### How we picked a crystal by its band gap from crystals that contain indium

Among 8 crystals that contain indium, we looked for a crystal whose band gap came to 1.86 eV, to within 0.07 eV, running RPBE in GPAW 26.7.0 for one candidate at a time. The structures we used had already been relaxed with LDA, a different method from the one used here.

What we knew going in was the mean atomic mass of each candidate, shown below.

```
candidate      structure  mean atomic mass (u)
Al2In2SbAs3           Pm                    79
InAuSb2              R3m                   139
ScInN2              Pmmn                    47
GaInSb2              R3m                   107
ScIn3O6               R3                    49
InSb         zinc blende                   118
In7BAs2P6             Pm                    72
Al2In2As3N            Pm                    65
```

Earlier work on crystals that contain indium had shown that a higher mean atomic mass mostly meant a smaller band gap, so we chose accordingly.

We started with Al2In2As3N, which gave 0.00 eV. To bring the value up, the next pick had a lower mean atomic mass. It was ScInN2, whose mean atomic mass was 47 u, and the result was 1.83 eV. So this was the crystal we had been looking for.